This search aimed to find, among 13 crystals that contain niobium, one whose formation energy came within 0.040 eV/atom of −0.176 eV/atom. Each candidate was calculated in turn with PET-OMat-S using UPET. For each candidate, the mean nearest-neighbour distance from earlier calculations is collected in the table below.

\begin{tabular}{lr}
\hline
candidate & mean nearest-neighbour distance (Å) \\
\hline
TaNb2P3 (Cm) & 2.542 \\
Nb2CS (P6\_3/mmc) & 2.324 \\
MgNb2Se6 (P4\_2/mnm) & 2.552 \\
HfNb3 (P4/mmm) & 2.886 \\
Nb2PN (P6\_3/mmc) & 2.312 \\
NbWSi2Ge2 (Cmmm) & 2.698 \\
Nb2Co9W (R3m) & 2.491 \\
TaNb3B4 (Pm-3m) & 2.309 \\
Hf2Nb3C2N3 (C2/m) & 2.205 \\
Ta3NbCr2C6 (Pmm2) & 2.165 \\
NbRu (P4/mmm) & 2.763 \\
TiTaNb5N7 (I4mm) & 2.176 \\
Hf2Ti3Nb3Si8 (Pmm2) & 2.601 \\
\hline
\end{tabular}

For crystals that contain niobium, a larger mean nearest-neighbour distance had mostly coincided with a higher formation energy in earlier results, so candidates were selected with this in mind.

1. Starting with NbWSi2Ge2, the formation energy was found to be −0.218 eV/atom.
2. Since the result was too low, the next candidate was chosen with a larger mean nearest-neighbour distance. This was NbRu (2.763 Å), which gave −0.157 eV/atom.

It was thus the crystal the search had aimed at, and no further candidates were examined.